Which of 10 crystals of three elements has a Debye temperature of 574.3 K, within 10.0 K? To answer this, rigid-ion Morse calculations are run in LAMMPS on one candidate after another.

The volume per atom of each candidate, known from earlier calculations, is listed in the table below.

| candidate | structure | volume per atom (Å³) |
|---|---|---|
| Mg4Zn3O7 | C2/m | 9.3 |
| MgGeO3 | R32 | 9.8 |
| MgCo2O3 | P3m1 | 12.0 |
| Mg2Zn3O5 | Imm2 | 11.8 |
| MnSiO3 | R-3 | 9.8 |
| SiSn3O8 | P2/m | 11.0 |
| Mg2SnO4 | Pbam | 11.2 |
| Si3SnO8 | C2 | 14.8 |
| MgSnO3 | R-3 | 11.5 |
| Sc2Sn2O7 | Fd-3m | 12.2 |

Earlier results for crystals of three elements indicate that a larger volume per atom mostly goes together with a lower Debye temperature. The choice of candidates was based on this.

1. The first calculation is made for MgGeO3 and gives 688.0 K.
2. Since the result lies above the target, the next candidate should have a larger volume per atom. This is Mg2SnO4, with 11.2 Å³, and its calculation gives 581.2 K.

This crystal therefore meets the target of 574.3 K, and no further candidates need to be examined.